The question is which of 13 crystals of space group I-4 that contain phosphorus has a density of 4.741 g/cm³, within 0.100 g/cm³. I calculated the density with PET-OMat-S in UPET 0.3.1, one candidate at a time. For each candidate, the mean atomic mass is already available:

```
candidate	mean atomic mass (u)
MgSi2GeP4	34.6
LiBePS4	25.0
AlGaIn2P4	56.3
BeCdSi2P4	37.7
InGe2BiP4	74.1
Ga4SbAsP2	67.2
LiFePO4	22.5
TlAgSn2P4	84.2
MgCdGe2P4	50.7
CdGe2SnP4	62.5
ZnSi2GeP4	39.8
In5As4P	90.5
TlCuSn2P4	78.7
```

For crystals of space group I-4 that contain phosphorus, earlier results suggest that those with a higher mean atomic mass mostly have a higher density too. That helps narrow down which candidate to try.

1. The first calculation is for TlCuSn2P4. It gives 5.329 g/cm³.
2. That's too high, so next is a crystal with a lower mean atomic mass: Ga4SbAsP2, at 67.2 u. It gives 4.723 g/cm³.

Ga4SbAsP2 comes out at 4.723 g/cm³, which is close enough to 4.741 g/cm³. The search took two runs.